**Determination of the share of Ti replaced by Zr at which TiPdSn (half-Heusler) attains a target lattice parameter a**

Calculations with PBEsol in VASP were used to establish the share of Ti replaced by Zr at which TiPdSn (half-Heusler) attained a lattice parameter a of 6.18 Å, with a tolerance of 0.01 Å. The grid of settings comprised 0, 25, 50, 75 and 100 % only.

At 0 %, the initial calculation yielded 6.13 Å. A value that was too low came from the first run, which used an extreme setting. The remaining settings all lay on one side, so 50 % was taken next, with a result of 6.23 Å. A linear estimate from the last two runs placed the target near 25 %, so the next run was made at 25 %, the closest available setting. It gave 6.18 Å. With this result inside the tolerance, the search ended.